Sought: one of 12 crystals that contain phosphorus with an elastic constant C12 of 37 GPa, within 2 GPa. Candidates are calculated one at a time with PET-OMat-S in UPET. Earlier calculations provide the volume per atom listed below for each candidate.

| candidate | structure | volume per atom (Å³) |
|---|---|---|
| Al4GaP5 | I-4 | 20.9 |
| MnPbPF | P4/nmm | 17.3 |
| In3BSbP3 | P3m1 | 24.5 |
| AlGaInP3 | P6_3mc | 22.7 |
| Co2PI | P-6m2 | 15.9 |
| Ga2SbP | P-4m2 | 25.2 |
| AlGa2B2P5 | R3m | 17.0 |
| GaIn5As3P3 | P3m1 | 27.1 |
| Al2Ga3P4N | R3m | 19.0 |
| KMgP | P4/nmm | 25.4 |
| LaP | rock salt | 27.7 |
| Ca3Ag3Sb2P | P-6 | 23.5 |

For crystals that contain phosphorus, earlier results link a larger volume per atom to a lower elastic constant C12 in most cases. The choice follows this rule.

The search starts with LaP, which gives 26 GPa.

The value falls short of the target, so the next candidate has a smaller volume per atom. GaIn5As3P3, at 27.1 Å³, gives 38 GPa.

This is within the tolerance, and the search stops at this crystal after two runs.